The aim is to identify which of 10 gallium vacancies has a defect formation energy of 8.53 eV, within 0.30 eV. The defect formation energy is calculated for one candidate at a time with MACE-MPA-0 in MACE.

Values of outward shift of the neighbours from earlier calculations are given for all candidates in the following table.

```
candidate    crystal structure                                                                   defect  mean outward shift of neighbours (Å)
Al3GaO6                    R-3                                             Ga vacancy, cell of 39 atoms                                  0.12
Al2GaAs2P                 Imm2                                             Ga vacancy, cell of 29 atoms                                 -0.21
Al3Ga2P5                    Cm                               Ga vacancy (site 1 of 2), cell of 29 atoms                                 -0.12
AlGa3O6                     Cm                               Ga vacancy (site 1 of 3), cell of 29 atoms                                  0.19
Zn3Ga2Se6                   R3                               Ga vacancy (site 1 of 2), cell of 43 atoms                                 -0.12
GaInSbP                    R3m  Ga vacancy, −0.75% biaxial strain in the (0001) plane, cell of 27 atoms                                 -0.34
Al2Ga2InAs5                R3m                               Ga vacancy (site 2 of 2), cell of 29 atoms                                 -0.24
TbYGa4                  P6/mmm                                             Ga vacancy, cell of 23 atoms                                 -0.25
Al2Ga2InN5                 R3m                               Ga vacancy (site 2 of 2), cell of 29 atoms                                  0.24
Ga2CdO4                 spinel                                             Ga vacancy, cell of 27 atoms                                  0.26
```

The choice of candidates is guided by earlier results for gallium vacancies, in which a larger outward shift of the neighbours mostly goes with a higher defect formation energy. A first calculation for the Ga vacancy in TbYGa4 gave a defect formation energy of 1.42 eV. To bring the value up, the next pick had a larger outward shift of the neighbours. It was the Ga vacancy in Ga2CdO4, whose outward shift of the neighbours was 0.26 Å, and the result was 8.72 eV. This is within the tolerance of the target, so this crystal is the one sought, and the search was ended after two runs.